# Selection of crystals that contain caesium by mean nearest-neighbour distance

Which of 9 crystals that contain caesium has a mean nearest-neighbour distance of 2.7222 Å, within 0.0500 Å? The mean nearest-neighbour distance is calculated for one candidate at a time with SevenNet-0+D3(BJ) in SevenNet. The mean atomic mass of each candidate is already known:

```
candidate             structure  mean atomic mass (u)
CsLiTeO4                    I-4                  47.3
CsGeI3         cubic perovskite                 117.2
Cs2AlInBr2Cl4            I4/mmm                  70.9
CsRbPtI6                  F-43m                 130.5
CsCdCO3F                  P-6m2                  46.3
CsLiBi2O6                   R32                  65.4
Cs2TiBr2Cl4                Imm2                  68.4
Cs3I2Br                  P4/mmm                 122.1
CsKMgSe2                  P-4m2                  70.9
```

The choice is guided by earlier results for crystals that contain caesium, in which the mean nearest-neighbour distance is mostly larger where the mean atomic mass is higher. The first calculation, of CsGeI3, yields 3.1842 Å. To lower the result, Cs2AlInBr2Cl4, with a lower mean atomic mass of 70.9 u, is calculated next: 2.7385 Å. It is thus the crystal sought, found after two runs.